The density of states near the Fermi level we want: a search through crystals that contain tellurium

Which of 15 crystals that contain tellurium has a density of states near the Fermi level of 0.29 states/eV per atom, to within 0.02 states/eV per atom? I answer it with rSCAN in VASP, one candidate after another. These values use structures that I first relax with rev-vdW-DF2.

Each candidate's mean atomic mass, already known beforehand, is in the table below.

| candidate | structure | mean atomic mass (u) |
|---|---|---|
| ZrMoTe3Se | P3m1 | 108 |
| ReWTe3Se | P3m1 | 139 |
| GaGe2SbTe5 | P3m1 | 108 |
| HfMoTe3Se | P3m1 | 123 |
| VWTe3Se | P3m1 | 116 |
| Re2Te3Se | P3m1 | 139 |
| TaWTe2Se2 | P3m1 | 130 |
| ScInGe2Te5 | P3m1 | 105 |
| Re2TeSe2S | P3m1 | 115 |
| WSnTe4 | P3m1 | 135 |
| Sc2GeSnTe5 | R3m | 102 |
| CrTe2 | P-3m1 | 102 |
| Hf2TeSe2S | P3m1 | 112 |
| ReMoTe4 | P-6m2 | 132 |
| In2GeSnTe5 | R3m | 118 |

For crystals that contain tellurium, earlier results show the mean atomic mass and the density of states near the Fermi level mostly rising together. I use this to pick the next candidate.

The first candidate is Sc2GeSnTe5, with a density of states near the Fermi level of 0.20 states/eV per atom.

The result falls short, so a crystal with a higher mean atomic mass comes next. For ZrMoTe3Se (108 u) I get 0.23 states/eV per atom.

From the last two results, a straight line gives about 120 u for the mean atomic mass. I take In2GeSnTe5 (118 u), the nearest candidate left, and get 0.29 states/eV per atom.

This lies within the tolerance, so the search ends with this crystal after three runs.